In this protocol the pressure is varied until the mean nearest-neighbour distance of HfN (rock salt), calculated with PBE in CP2K, matches 2.21 Å within 0.01 Å. Only the settings 0, 5, 10 and 20 GPa are admissible in the runs, which means that the search proceeds over these values alone.

The search opens with a run at 10 GPa, which gives 2.23 Å.

As the current result is too high and pressure usually brings the atoms closer together, the search continues on the side this indicates, with 20 GPa. That run gives 2.21 Å.

The target of 2.21 Å is thus met within the tolerance, which concludes the search.